Which of the crystals that contain sulfur meets the effective electron mass requirement

The goal is an effective electron mass of 0.208 mₑ, within 0.010 mₑ, and the candidates are 12 crystals that contain sulfur. Calculations with HSE06 in VASP 6.6.1 are done for one candidate at a time.

The following table gives the minimum direct gap of the candidates, based on earlier calculations.

| candidate | structure | minimum direct gap (eV) |
|---|---|---|
| Ag2HgSiTe3S | Cm | 1.1 |
| SrAlGaS4 | P4/nbm | 4.1 |
| ScInS2 | P6_3/mmc | 2.2 |
| Zn2SeS | P-4m2 | 2.7 |
| Mg3ZnTeSe2S | Amm2 | 1.8 |
| GeS2 | I-42d | 3.9 |
| ZnS | R3m | 3.3 |
| CdHgSeS | P3m1 | 0.8 |
| Ga4SeC2S | I-4 | 2.2 |
| ZnBeS2 | I-42d | 4.2 |
| ZnCd3TeSe2S | Amm2 | 0.9 |
| GaAuS2 | R-3m | 2.5 |

For crystals that contain sulfur, earlier results indicate that the effective electron mass is mostly larger where the minimum direct gap is larger. The choice of candidates follows this trend.

The first candidate is CdHgSeS, and its effective electron mass comes out at 0.076 mₑ.

This is too low, so the next candidate has a larger minimum direct gap: Mg3ZnTeSe2S, whose minimum direct gap is 1.8 eV. It gives 0.206 mₑ.

This crystal meets the requirement, and the search ends here.